The question was at which biaxial strain in the (0001) plane the volume per atom of WMo2N3 (P-3m1) came to 9.973 Å³, within 0.020 Å³. This was answered by PET-OMAD-S calculations in UPET 0.3.1. We could run the calculations at 0, +1, +2 and +3 %, and at no other settings.

A first calculation at 0 % gave 9.850 Å³. Result too low. Because stretching a crystal usually gives it more volume, the search moved to +2 %, which returned 10.104 Å³. A linear estimate placed the target at about +1.0 %. The run was made at +1 % instead, as the nearest possible setting, and gave 9.976 Å³. That met the target within the tolerance. The search was closed after three runs.